The task is to find the share of Li replaced by Na that puts the mean nearest-neighbour distance of LiF (rock salt) at 2.1734 Å, with a tolerance of 0.0200 Å. We calculate with SevenNet-0+D3(BJ), using SevenNet. The available settings are 0, 12.5, 62.5, 75 and 100 %. There are no runs at any other setting.

The first run is at 0 % and gives 2.0029 Å.

Too low at an extreme setting means the search can only move one way. The next run uses 62.5 % and returns 2.1806 Å.

That meets the target of 2.1734 Å within the tolerance, which ends the search.